## Worked example: searching films that contain strontium for a target ionisation energy

We are looking for an ionisation energy of 4.718 eV, within 0.080 eV, among 14 films that contain strontium. The ionisation energy is calculated for one crystal at a time, with PBEsol in VASP 6.6.1.

For each candidate, the band gap is known from earlier calculations and is shown in the table.

\begin{tabular}{lrrr}
\hline
candidate & crystal structure & film & band gap (eV) \\
\hline
BaSrNF(11-20) & R3m & 7.7 Å & 0.73 \\
BaSrSnO4(001) & – & 13 Å, Sr at the surface & 2.61 \\
SrO(001) & rock salt & 10.3 Å & 2.51 \\
SrHfBiSb(11-20) & R3m & 4.3 Å & 0.74 \\
SrTe(110) & rock salt & 11.7 Å & 1.33 \\
BaSrZn2S2O2(010) & Amm2 & 7.7 Å & 1.99 \\
Ba3Sr2S5(110) & – & 11 Å, Sr at the surface & 1.55 \\
BaSrZrTiO6(100) & I-4 & 5.7 Å & 3.60 \\
SrYCoO4(100) & I4mm & 3.7 Å & 0.19 \\
Sr2SO(11-20) & R-3m & 3.9 Å & 2.41 \\
Sr3As4(010) & Fdd2 & 8.9 Å & 0.65 \\
SrBi2O6(11-20) & P-31m & 5.6 Å & 0.90 \\
Sr3P4(010) & Fdd2 & 12.9 Å & 0.91 \\
Sr2Ca2SiGe(100) & Pmn2\_1 & 9.8 Å & 0.24 \\
\hline
\end{tabular}

Earlier results for films that contain strontium show that those with a larger band gap mostly have a higher ionisation energy. We use this to guide the choice.

Our first calculation is for Sr3P4(010), and it gives an ionisation energy of 3.306 eV. This is too low, so a crystal with a larger band gap is chosen next: BaSrZn2S2O2(010), with a band gap of 1.99 eV. It gives 4.667 eV. That matches the target of 4.718 eV, so the search ends with this crystal.